**Screening hydrogen vacancies for a target defect formation energy**

Which of 11 hydrogen vacancies has a defect formation energy of 2.93 eV, within 0.10 eV? The candidates are calculated one by one with PBEsol in VASP 6.6.1. Earlier calculations provide the outward shift of the neighbours for each candidate, as given in the following table.

| candidate | crystal structure | defect | mean outward shift of neighbours (Å) |
|---|---|---|---|
| Mg2FeH6 | Fm-3m | H vacancy, cell of 35 atoms | 0.004 |
| CdGeH2O4 | Pm | H vacancy (site 2 of 2), cell of 31 atoms | 0.109 |
| La2H5 | I4_1/amd | H vacancy (12-fold site), cell of 27 atoms | -0.202 |
| V2H | I4_1/amd | H vacancy, cell of 23 atoms | -0.099 |
| RbMgH3 | cubic perovskite | H vacancy, cell of 39 atoms | 0.057 |
| NaHO | Pbcm | H vacancy, cell of 23 atoms | 0.145 |
| TiNbH4 | R-3m | H vacancy (4-fold site), cell of 23 atoms | -0.028 |
| SrHBr | P4/nmm | H vacancy, cell of 23 atoms | 0.035 |
| Mg3CdH5F3 | Amm2 | H vacancy (site 2 of 2), cell of 23 atoms | -0.045 |
| KH | rock salt | H vacancy, cell of 31 atoms | 0.097 |
| K2PdH4 | I4/mmm | H vacancy (2-fold site), cell of 34 atoms | 0.109 |

For hydrogen vacancies, earlier results indicate that the defect formation energy is mostly higher where the outward shift of the neighbours is larger. The choice of the next candidate follows this.

The search begins with the H vacancy in TiNbH4, which gives 0.73 eV.

With the value too low, the H vacancy in NaHO is chosen next for its larger outward shift of the neighbours of 0.145 Å. Its result is 2.94 eV.

This crystal is therefore the one sought, and the search ends.